Target: a density of 2.88 g/cm³, within 0.20 g/cm³, for one of 15 crystals that contain sulfur. Calculations are done one at a time with r2SCAN in the unnamed code. Already available for all candidates is the mean atomic mass:

```
candidate,mean atomic mass (u)
Zr2As3PS12 (Pm),46
Zn3TeS2 (P3m1),65
Cd6Se5S (P3m1),92
BaW2S6 (C2/m),77
Cd6TeS5 (C2),80
Mg5SeS4 (C2/m),33
Zr2TeSO2 (P2_1),62
Ga2Cu2SeS3 (C2),55
ZnAu2SiSe2S2 (C2),89
TaMoCS (P3m1),80
Sc2BiSbS4 (C2),69
Pb4TeSe2S (P3m1),143
BePbS2 (I4/mcm),70
TiRe3Te4S4 (R3m),104
GeSO3 (P2_1/m),31
```

Earlier results for crystals that contain sulfur show that those with a higher mean atomic mass mostly have a higher density. This guides the choice.

For Zn3TeS2, taken first, the density is 4.79 g/cm³. The result is above target. Next comes Mg5SeS4, whose mean atomic mass is lower at 33 u, and it gives 3.00 g/cm³. That matches. Search done after two runs.